**Picking one of the crystals of 5 elements by its maximum zone-centre phonon frequency without LO shift**

The task is to pick out, from 10 crystals of 5 elements, a crystal whose maximum zone-centre phonon frequency without LO shift is 730.0 cm⁻¹ within 20.0 cm⁻¹. Each candidate is calculated in turn with PET-OMat-S, using UPET.

The mean atomic mass of each candidate is already known and is listed below.

| candidate | structure | mean atomic mass (u) |
|---|---|---|
| LaMnTlMoO6 | F-43m | 59 |
| Al3Ga3As2PN3 | P31m | 43 |
| YSc8AlGa2N12 | C2/m | 33 |
| In2Au2SbAs2P | Pmm2 | 116 |
| CuAgHgGeS4 | Ama2 | 72 |
| CoNi2PtSi2Ge2 | Pm | 72 |
| Y4Sc2InBN8 | Pm | 43 |
| Cs2YInBrCl5 | I4mm | 73 |
| HfNbVMoO8 | Pmmm | 46 |
| AlGaIn2AsP3 | Cm | 62 |

Earlier results for crystals of 5 elements show that those with a higher mean atomic mass mostly have a lower maximum zone-centre phonon frequency without LO shift, so I used that to guide the choice.

Starting with Y4Sc2InBN8, the result was 1651.6 cm⁻¹. That is too high, so the next candidate has a higher mean atomic mass: In2Au2SbAs2P, with 116 u. It gave 326.6 cm⁻¹. The value is too low, so the next choice was Cs2YInBrCl5, whose mean atomic mass is lower at 73 u. It came out at 259.8 cm⁻¹. The result for Cs2YInBrCl5 did not follow the rule of thumb and moved away from the target. The mean atomic mass is clearly not the only thing that matters, so I kept going. Since the result is below the target, I moved to a lower mean atomic mass and took HfNbVMoO8 (46 u), which gave 748.9 cm⁻¹. Since that is close enough to 730.0 cm⁻¹, this crystal is the one the search was meant to find, and the search ends after four runs.